Which of 9 crystals that contain arsenic has a band gap of 6.22 eV, within 0.10 eV? The band gap is calculated for one candidate at a time with HSE06 in VASP. All structures used here were relaxed beforehand with PBEsol. The mean atomic mass of each candidate is already known and is listed below.

```
candidate     structure  mean atomic mass (u)
Sc2AsPO8          I-4m2                    27
Al4Ga2SbAs5        P3m1                    62
Al2GaInSbAs3       P2_1                    73
BaSrAsCl         P4/mmm                    84
Ga3In3AsP5           Cm                    65
Al4SbAs3          P-43m                    57
GaB2As3            Imm2                    53
SiAs2O7          P2_1/c                    29
ScAl2Ga3As6        P3m1                    63
```

For crystals that contain arsenic, earlier results indicate that the band gap is mostly smaller when the mean atomic mass is higher. The search makes use of this. For ScAl2Ga3As6, the first candidate, the band gap comes out as 1.53 eV. Since the result is too low, the next candidate should have a lower mean atomic mass. We choose Sc2AsPO8, with 27 u, and obtain 6.17 eV. No further crystals need to be examined, since this one meets the target within the tolerance.